Calculations with r2SCAN+SOC in VASP are used to find the pressure at which the Fermi velocity of Sb (bcc) comes to 14.586 ×10⁵ m/s, within 0.040 ×10⁵ m/s. Only the settings 0, 1, 2 and 4 GPa are available for runs.

The search starts at 0 GPa, with a result of 14.500 ×10⁵ m/s.

A result below the target from the first run, made at an extreme setting, leaves only one side of the range to explore. The search therefore moves to 1 GPa, where the value is 14.696 ×10⁵ m/s. Since the results for 0 GPa and 1 GPa bracket 14.586 ×10⁵ m/s but neither is within the tolerance, no available setting meets the target. The closest result, 14.500 ×10⁵ m/s, comes from 0 GPa. A linear estimate between the two puts the target at approximately 0.4 GPa.